Using PBE in VASP, we search 9 crystals of space group I4/mmm for one with a density of 4.5 g/cm³, allowing a deviation of 0.4 g/cm³. Candidates are calculated one at a time. We already have the mean atomic mass for all candidates, as listed below.

| candidate | mean atomic mass (u) |
|---|---|
| TiAl2Ni | 40 |
| Ta2WC3 | 97 |
| LuFe2B2 | 62 |
| AgW4 | 169 |
| SrLi2Si2 | 32 |
| Ge | 73 |
| Y4Sb2O | 88 |
| Sc4InN5 | 36 |
| Ca4Sb2O | 60 |

The choice of candidate is guided by earlier results for crystals of space group I4/mmm, in which a higher mean atomic mass mostly came with a higher density. First, we calculate Ta2WC3. The result is 14.7 g/cm³. Since the result is above the target, we look for a lower mean atomic mass. SrLi2Si2, at 32 u, gives 2.5 g/cm³. The linear estimate from the last two results is a mean atomic mass of about 43 u. The closest remaining candidate is TiAl2Ni, with 40 u, and it yields 4.7 g/cm³. The search ends here, as this crystal matches what we were looking for.